## A target elastic constant C11 among crystals of space group P3m1 that contain selenium

This entry looks for an elastic constant C11 of 48.94 GPa, to within 1.00 GPa, among 14 crystals of space group P3m1 that contain selenium, calculating one candidate at a time with SevenNet-0+D3(BJ) in SevenNet 0.13.0.

Earlier calculations already give the formation energy of every candidate, listed below.

```
candidate    formation energy (eV/atom)
Mg4TeSe3                         -1.116
GaInTeSe                         -0.377
ZrTiSe2S2                        -1.361
GaTlSeS                          -0.401
Ga2In2Se3S                       -0.536
Al4TeSe2S                        -0.601
Al4TeSeS2                        -0.636
Ga2Tl2TeSe3                      -0.274
Hg4TeSe3                         -0.158
Zn4TeSe3                         -0.591
Ga7InSe7S                        -0.579
Ga2In2TeSe3                      -0.452
In2TeSe                          -0.369
In4Se3S                          -0.522
```

Within crystals of space group P3m1 that contain selenium, earlier results mostly pair a higher formation energy with a lower elastic constant C11. The selection follows this. In4Se3S is calculated first and gives 66.03 GPa. With the value too high, Hg4TeSe3 comes next for its higher formation energy of -0.158 eV/atom, and it gives 49.69 GPa. That matches the target within tolerance, and the search ends with this crystal.